The question was at which pressure the mean nearest-neighbour distance of Co3Ni2Pd5 (P3m1) reached 2.5523 Å, within 0.0020 Å. It was answered with EAM calculations in LAMMPS 22 Jul 2025. Runs were available for 0, 2.5, 5 and 7.5 GPa, and only for these.

A first run was made at 0 GPa. It gave 2.5782 Å. The value so far was too high. Because pressure usually brings the atoms closer together, the next run used 2.5 GPa, which gave 2.5642 Å.

From the last two runs, a linear estimate placed the target near 4.6 GPa. Since 5 GPa was the closest available setting, it was used, giving 2.5512 Å. This was within the tolerance, and the search ended after three runs.